This section looks for the share of Pt replaced by Ag at which the bulk modulus of Pt (fcc) comes to 181 GPa (to within 8 GPa). The calculations use PET-OMAD-S in UPET. A run may be requested at 0, 25, 50, 75 and 100 %, but not at any other setting.

At 75 %, the starting point, the result is 145 GPa. Too low, then. Since one run alone does not indicate the direction, we make a second at 50 % and obtain 181 GPa. The value lies inside the tolerance, so the search finishes with two runs.